**Selecting from cadmium-doped crystals that contain carbon a crystal with a chosen change in volume per atom**

Among 11 cadmium-doped crystals that contain carbon, we look for one whose change in volume per atom is 0.74 %, to within 0.08 %. Each candidate is calculated in turn with PBEsol, using the unnamed code.

For each candidate, the distance to the site's neighbours is already known from previous calculations, and the table below gathers them.

| candidate | crystal structure | defect | mean distance to neighbours (Å) |
|---|---|---|---|
| TiV3Al2C2 | P3m1 | Cd-doped, cell of 32 atoms | 2.853 |
| Al2TeC | R3m | Cd-doped, cell of 64 atoms | 2.155 |
| SiC | P6_3mc | Cd-doped, cell of 48 atoms | 2.155 |
| Nb2GaC | P6_3/mmc | Cd-doped, cell of 32 atoms | 3.005 |
| Sc4C3 | I-43d | Cd-doped, cell of 28 atoms | 2.309 |
| ZnCN2 | I-42d | Cd-doped, cell of 48 atoms | 2.194 |
| CuBC4N4 | P-43m | Cd-doped, cell of 40 atoms | 2.145 |
| TaC | rock salt | Cd-doped, cell of 54 atoms | 2.313 |
| NaIn2TlC2 | P-6m2 | Cd-doped, cell of 24 atoms | 3.568 |
| GaMo2C | P6_3/mmc | Cd-doped, cell of 32 atoms | 2.936 |
| Ti2InC | P6_3/mmc | Cd-doped, cell of 32 atoms | 3.055 |

The choice is guided by what earlier results show for cadmium-doped crystals that contain carbon: a larger distance to the site's neighbours usually comes with a smaller change in volume per atom.

Starting with Cd-doped SiC, we find a change in volume per atom of 1.90 %. Too high. Following the rule of thumb, we choose Cd-doped TaC, whose distance to the site's neighbours of 2.313 Å is larger, and find 0.69 %. Since the result is within the tolerance, the search has found its crystal.